# Finding a crystal with a wanted linear thermal expansion coefficient at 300 K among crystals of space group R-3m

Which of the 12 crystals of space group R-3m reaches a linear thermal expansion coefficient at 300 K of 8.7 ×10⁻⁶/K, within 0.5 ×10⁻⁶/K? We answer this by calculating candidates one at a time with PBEsol in VASP 6.6.1. For each candidate, the Debye temperature is known from previous calculations, as listed below.

| candidate | elastic Debye temperature (K) |
|---|---|
| Al3Cu | 421.2 |
| RbYTe2 | 189.4 |
| Sr2IN | 262.9 |
| Sc2GaInN4 | 597.9 |
| GaSb | 246.0 |
| GaInAs2 | 233.2 |
| RbYS2 | 307.4 |
| Zr2VB6 | 963.4 |
| MgGeN2 | 820.1 |
| Ca2BrN | 400.1 |
| GaAlN2 | 876.8 |
| K4HgP2 | 180.6 |

For crystals of space group R-3m, previous results suggest that the Debye temperature and the linear thermal expansion coefficient at 300 K tend to move in opposite directions: a higher Debye temperature mostly means a smaller linear thermal expansion coefficient at 300 K. The search makes use of this.

1. The search begins with Zr2VB6, with a linear thermal expansion coefficient at 300 K of 5.3 ×10⁻⁶/K.
2. This falls short of the target. A candidate with a lower Debye temperature is needed, and MgGeN2, with a Debye temperature of 820.1 K, gives 9.0 ×10⁻⁶/K.

With this value inside the tolerance, the search is complete and this crystal is the answer.